## Picking from crystals with the Heusler structure by volume per atom

Target volume per atom: 12.704 Å³, within 0.200 Å³. Candidates: 11 crystals with the Heusler structure. Calculated one by one, LDA, GPAW.

Table of candidates with their known mean atomic mass:

<table>
<tr><th>candidate</th><th>mean atomic mass (u)</th></tr>
<tr><td>YAu2Sn</td><td>150.4</td></tr>
<tr><td>LiAg2Sn</td><td>85.3</td></tr>
<tr><td>LiPd2Sn</td><td>84.6</td></tr>
<tr><td>LuInCu2</td><td>104.2</td></tr>
<tr><td>Ni2SiGe</td><td>54.5</td></tr>
<tr><td>TaGaNi2</td><td>92.0</td></tr>
<tr><td>TiPd2Sn</td><td>94.9</td></tr>
<tr><td>TaGaPt2</td><td>160.2</td></tr>
<tr><td>NbAlCo2</td><td>59.4</td></tr>
<tr><td>Ru2SiGe</td><td>75.7</td></tr>
<tr><td>CrCo2Ge</td><td>60.6</td></tr>
</table>

Among crystals with the Heusler structure, earlier results link a higher mean atomic mass to a larger volume per atom in most cases. The choice follows this.

NbAlCo2 first. Result: 12.413 Å³. Under target, so higher mean atomic mass next. Candidate CrCo2Ge, mean atomic mass 60.6 u. Result: 11.044 Å³. CrCo2Ge moved away from the target, against the rule of thumb. So mean atomic mass is not all that counts. Search continues. Under target, so higher mean atomic mass next. Candidate LiPd2Sn, mean atomic mass 84.6 u. Result: 14.836 Å³. Linear estimate: mean atomic mass near 71.1 u. Nearest remaining candidate is Ru2SiGe, at 75.7 u. Got 12.704 Å³. This is the one. We stop here.